This section shows how the strain along [010] under uniaxial stress needed for a volume per atom of 10.46 Å³ in ZrHfTi2N4 (Cm) can be found by calculation. We accept a deviation of 0.01 Å³ and use PBEsol in VASP. Only the settings -1.5, 0, +1.5 and +3 % are available for the calculations.

The first run, at 0 %, gives 10.54 Å³. The current value is too high. From physics we expect the following: stretching a crystal usually gives it more volume. Following this, we continue with -1.5 % and obtain 10.46 Å³. With this result the target is met within the tolerance. In total the search required two runs.